## Setting the band gap of Zn2TeSe (P2) by adjusting the share of Te replaced by S

The aim is to find the share of Te replaced by S giving Zn2TeSe (P2) a band gap of 1.46 eV, accurate to 0.02 eV. Each run is an HSEsol calculation in the unnamed plane-wave code. The crystal structures were relaxed beforehand with PBEsol. Any answer must be taken from the settings that can actually be run, which are 0, 33.3, 66.7 and 100 %.

The first run, at 0 %, gives 1.34 eV.
The first setting tried sits at the edge of the range, and the result was too low. Only settings on one side are left to try. 33.3 % comes next and yields 1.40 eV.
From a straight line through the last two runs, the target should lie near 67 %. A run at 66.7 %, the nearest setting on offer, gives 1.45 eV.
This meets the target of 1.46 eV within the tolerance, so no further runs are needed.